## Finding the biaxial strain in the (001) plane that gives Al2B3Sb5 (I-4m2) a target volume per atom

This workflow searches for the biaxial strain in the (001) plane that brings the volume per atom of Al2B3Sb5 (I-4m2) to 22.829 Å³ (tolerance 0.030 Å³). Each run is a PBE calculation in VASP. The workflow supports runs at the following settings only: -1, -0.5, 0, +0.5 and +1 %.

A first calculation at -0.5 % returns 22.666 Å³. Because stretching a crystal usually gives it more volume and the current value is too low, the workflow selects +0.5 % as the next setting. It returns 22.964 Å³.

A linear estimate from the last two results puts the target at roughly +0.05 %, so the next run is at 0 %. It gives 22.815 Å³. The value of 22.815 Å³ at 0 % is within tolerance, so the search is complete after three runs.